The task is to find, among 13 crystals that contain silicon, one with an elastic constant C11 of 262 GPa within 7 GPa. Each candidate is calculated in turn with MACE-MPA-0 in MACE 0.3.16.

Earlier calculations give the following values of volume per atom for the candidates.

```
candidate	structure	volume per atom (Å³)
CoIr2RuSi8	P4mm	14.85
Co2Ni3Si10	R-3m	13.24
RuSi	P2_13	13.16
Nb2NiIrSi2	R-3m	16.40
Ni4Si3Sn	R3	12.64
Si3GeSn	R3m	23.76
TaSiC2	P-4m2	12.11
Si5SnPbC5	P3m1	14.29
SiGePb	P3m1	27.98
VMoSiC	P3m1	11.96
Si9Pb	I-4m2	22.17
ZrCo6Si3Ge3	P-6m2	12.76
HgSiAsN	P3m1	19.25
```

Earlier results for crystals that contain silicon show that those with a larger volume per atom mostly have a lower elastic constant C11. This guides the choice of the next candidate.

For Nb2NiIrSi2, the first candidate, the calculation gives 173 GPa. Too low. Next is VMoSiC, chosen for its smaller volume per atom of 11.96 Å³, and it gives 278 GPa. By a linear estimate from the last two results, the target lies at a volume per atom near 12.64 Å³. Closest among the rest is Ni4Si3Sn, at 12.64 Å³, which gives 211 GPa. The result lies below the target, so TaSiC2, whose volume per atom is smaller at 12.11 Å³, is tried. It gives 260 GPa. Match found. The search is complete after four runs.